I was looking for one among 13 crystals of space group Cm that contain nitrogen with a volume per atom of 10.42 Å³, to within 0.10 Å³. Each candidate was calculated in turn in UPET 0.3.1 using PET-OMat-S.

The table below gives the known mean atomic mass of each candidate.

| candidate | mean atomic mass (u) |
|---|---|
| Al2GaInN4 | 36.8 |
| Ta2W4C5N | 97.6 |
| Ti3CrAlN5 | 29.3 |
| ScAl2Ga3N6 | 32.7 |
| Ti3CrCN3 | 31.2 |
| YSc3GaN5 | 36.4 |
| YSc2Al3N6 | 28.7 |
| Sc2AlGaN4 | 30.3 |
| YScAl3N5 | 28.5 |
| Y3Sc2InN6 | 46.3 |
| Al2InN3 | 35.1 |
| Ti2VCr2N5 | 32.1 |
| YSc3InN5 | 40.9 |

In earlier results for crystals of space group Cm that contain nitrogen, the volume per atom was mostly larger when the mean atomic mass was higher, which I used to pick the next candidate. The first candidate was Al2GaInN4, and its volume per atom came out as 12.19 Å³. Too high, so I moved to a lower mean atomic mass and tried YScAl3N5, whose mean atomic mass is 28.5 u. The result was 10.46 Å³. That was within the tolerance of the target, so this crystal was the one I was looking for.